## Crystals of space group P4/mmm: search for a set volume per atom

This search looked for a crystal among 11 crystals of space group P4/mmm whose volume per atom came to 10.27 Å³ within 1.00 Å³, calculating each candidate in turn with PBE in Quantum ESPRESSO.

For all candidates, the mean atomic mass had been known in advance:

| candidate | mean atomic mass (u) |
|---|---|
| Cs4RbI3Br2 | 115.76 |
| CdCoO2 | 50.84 |
| LuYN2 | 72.97 |
| Ba2AlSbO6 | 51.94 |
| SrTiAl2O6 | 28.54 |
| SrNbAl2O6 | 33.05 |
| Ti2PN | 35.18 |
| K2GaAuI6 | 110.63 |
| Al2CoCu | 44.11 |
| Ba2ScTaO6 | 59.66 |
| Ba2MnNiO6 | 48.43 |

Earlier results for crystals of space group P4/mmm had shown that those with a higher mean atomic mass mostly had a larger volume per atom. This guided the choice of candidates.

The search started with Cs4RbI3Br2, for which the result was 46.18 Å³. The result exceeded the target, and SrTiAl2O6, whose mean atomic mass was 28.54 u, was chosen for its lower mean atomic mass. It gave 10.07 Å³. This was the crystal that had been looked for, and the search ended.